## Finding the biaxial strain in the (100) plane that gives HfNbC2 (P4/mmm) a wanted Fermi velocity

Question: at what biaxial strain in the (100) plane is the Fermi velocity of HfNbC2 (P4/mmm) equal to 7.473 ×10⁵ m/s, within 0.030 ×10⁵ m/s? Method: r2SCAN calculations with VASP. Keep in mind that runs can be done at -1.6, -0.8, 0, +0.8 and +1.6 % and nowhere in between.

A first run at 0 % gives 7.554 ×10⁵ m/s.
The value is too high. With only one run we cannot yet tell which direction lowers it, so a second run follows at −1.6 %: 7.664 ×10⁵ m/s.
Wrong direction. Going to the other side, at +1.6 %, gives 7.310 ×10⁵ m/s.
The runs at 0 % and +1.6 % lie on either side of the target, so we go to +0.8 % between them and get 7.429 ×10⁵ m/s.
No setting hits the target. The neighbours 0 % and +0.8 % give results on either side of 7.473 ×10⁵ m/s, but neither is within the tolerance. The closer one is +0.8 %, with 7.429 ×10⁵ m/s. A straight line between the two reaches 7.473 ×10⁵ m/s at about +0.52 %.

The following table summarises each run in the order of calculation.

```
strain (%)	mean Fermi velocity (×10⁵ m/s)
0	7.554
-1.6	7.664
1.6	7.310
0.8	7.429
```